# Strain along [110] under uniaxial stress required for a given density of TiN (rock salt)

Target: a density of 5.602 g/cm³ for TiN (rock salt), within 0.005 g/cm³. Variable: strain along [110] under uniaxial stress. Method: PBEsol in the unnamed plane-wave code. For this search, runs are limited to -3.6, -2.4, -1.2 and 0 %.

The first run, at -3.6 %, gives 5.636 g/cm³. The current value is too high. Since stretching a crystal usually lowers its density, the next run moves to -2.4 %, which gives 5.601 g/cm³. This is within the tolerance of the target, and the search stops after two runs. Interpolated between the calculated points, exactly 5.602 g/cm³ lies at about -2.43 %.